Using LAMMPS 22 Jul 2025 at the rigid-ion Morse level, we searched for the biaxial strain in the (100) plane giving SnSiO4 (Pmn2_1) a volume per atom of 10.04 Å³, within 0.01 Å³. We can carry out calculations at -0.75, 0, +0.75 and +1.5 %, and at no other settings.

A first calculation at +0.75 % yields 10.21 Å³. The value so far is too high. Since stretching a crystal usually gives it more volume, the next run uses -0.75 %, which gives 10.04 Å³. This is close enough to 10.04 Å³, and the search ends after two runs.